Screening crystals that contain oxygen for a target bulk modulus

Which of 16 crystals that contain oxygen has a bulk modulus of 92.1 GPa, within 5.0 GPa? This was determined by calculating the bulk modulus of one candidate at a time in VASP with PBE.

For each candidate, volume per atom is already known from earlier calculations and is listed here:

```
candidate,volume per atom (Å³)
LuSbO4 (P2_12_12),12.90
HfAl2CdO6 (P-3m1),11.50
NaCu3SO (R3m),18.99
ZrHfTiGeO8 (P2),12.83
LaOF (R-3m),16.15
Zr3GeO8 (Pmmm),12.36
TaNbAg2O6 (R3),12.52
Zn3CdO4 (P-43m),13.45
LiNbTeO6 (R3),11.75
LuHO2 (Pmn2_1),11.20
SnSO (P2_13),16.32
Mg4ZnO5 (C2/m),9.70
Ca2ZrTiO6 (P4/mmm),13.03
ZnBe3O4 (Amm2),8.65
Na2O (antifluorite),14.59
LaTlO3 (cubic perovskite),15.99
```

Since earlier results for crystals that contain oxygen show that a lower bulk modulus is mostly found together with a larger volume per atom, the candidates were chosen accordingly.

1. The first candidate is LaTlO3, for which a bulk modulus of 125.5 GPa is obtained.
2. To bring the result down, NaCu3SO was tried, having a larger volume per atom of 18.99 Å³. It gives 35.8 GPa.
3. A straight line through the last two results puts the target at a volume per atom of about 17.11 Å³. Of the remaining candidates, SnSO comes nearest (16.32 Å³), and it gives 93.0 GPa.

With the target of 92.1 GPa matched within tolerance, the search ends at this crystal after three runs.